Aim of this experiment: find, among 11 crystals of space group Fmmm, one with a minimum optical phonon frequency of 291 cm⁻¹ (tolerance 3 cm⁻¹). Method: PET-MAD-S 1.6 in UPET 0.3.1, one candidate after the other.

The table below lists the mean nearest-neighbour distance of each candidate, known from earlier calculations.

```
candidate  mean nearest-neighbour distance (Å)
SiGe                                     2.390
NbMo4                                    2.719
AgMo4                                    2.693
NbW2Mo2                                  2.732
SiC                                      1.745
TaW2                                     2.743
NbMo2                                    2.712
TiW4                                     2.739
AlGaCu                                   2.527
VW2Si4Ge2                                2.592
W2MoSi6                                  2.585
```

Earlier results for crystals of space group Fmmm show that those with a larger mean nearest-neighbour distance mostly have a lower minimum optical phonon frequency. This guides the choice of the next candidate. We start with AlGaCu and obtain a minimum optical phonon frequency of 78 cm⁻¹. Too low. The next candidate should have a smaller mean nearest-neighbour distance, so we take SiC, whose mean nearest-neighbour distance is 1.745 Å. Result: 290 cm⁻¹. Hence this crystal is the one we set out to find, and the search ends.